The question here is which of 12 crystals with the Heusler structure that contain cobalt has a formation energy of 0.31 eV/atom, within 0.03 eV/atom. The formation energy is calculated with SevenNet-l3i5 in SevenNet 0.13.0, one candidate at a time.

For each candidate the volume per atom is already known from earlier calculations. These values are collected below.

| candidate | volume per atom (Å³) |
|---|---|
| Cr2GaCo | 12.4 |
| Cr2CoPb | 15.3 |
| MnCo2Ge | 11.8 |
| Co2PtGe | 12.8 |
| VCo2Si | 11.4 |
| Fe2CoNi | 10.7 |
| CoCu2Sn | 13.9 |
| CoNi2Si | 10.5 |
| Co2NiGe | 11.6 |
| Co2ReGe | 12.6 |
| CoCu2Ru | 12.6 |
| ZnCo2Ge | 11.8 |

Earlier results help here. Among crystals with the Heusler structure that contain cobalt, those whose volume per atom is larger mostly have a formation energy that is higher, and this guides the choice. A first calculation for Co2ReGe yields a formation energy of 0.12 eV/atom. This is too low, so we turn to a crystal with a larger volume per atom: CoCu2Sn, with 13.9 Å³. It gives 0.19 eV/atom. The result is too low. Following the rule of thumb, we pick Cr2CoPb, which has a larger volume per atom of 15.3 Å³, and obtain 0.61 eV/atom. A search of this kind can end without a result, and this one did. The rule that steered the search, together with the values already obtained, places the wanted volume per atom between 13.9 Å³ and 15.3 Å³. None of the remaining candidates lies in that interval, and the closest result, 0.19 eV/atom, belonged to CoCu2Sn.